Search over strain along [111] under uniaxial stress for a target mean nearest-neighbour distance in MgAl2O4 (spinel)

Using the unnamed code with PBEsol, we look for the strain along [111] under uniaxial stress at which the mean nearest-neighbour distance of MgAl2O4 (spinel) comes to 1.9300 Å, to within 0.0006 Å. Runs are possible only at -1.2, 0, +1.2 and +2.4 %.

With 0 % as the starting point, the value is 1.9262 Å. It is known that stretching a crystal usually moves its atoms apart. With the current value too low, that points to +1.2 %, and the run there gives 1.9289 Å. Not yet far enough. At +2.4 %, further along, the value is 1.9318 Å. Outcome: no setting qualifies. The target, 1.9300 Å, sits between the results for the adjacent settings +1.2 % and +2.4 %, and both miss the tolerance. Best is +1.2 %, at 1.9289 Å. A linear estimate places the target near +1.7 %.